The goal is a crystal with an ionisation energy of 7.958 eV. A deviation of up to 0.080 eV is accepted. There are 9 single layers that contain chlorine to choose from. We calculate them one by one with PBE+D3(BJ) in GPAW. For each candidate, the band gap is known from earlier work. The table collects these results.

```
candidate   band gap (eV)
LiBiCl4             2.888
HfCdCl6             3.703
ZrCl2               0.952
MnPbI2Cl2           1.944
NiCl2               1.181
Bi4BrCl3O4          2.643
ZrHf3N4Cl4          2.225
Re3S4Cl             1.498
CdCl2               3.967
```

In earlier results for single layers that contain chlorine, the band gap and the ionisation energy mostly rise together. A larger band gap thus points to a higher ionisation energy. This guides the choice.

We start with ZrCl2. The calculated ionisation energy is 3.986 eV. This lies below the target. We therefore try CdCl2, whose band gap is larger, at 3.967 eV. Its result is 7.963 eV. This is the crystal that was sought.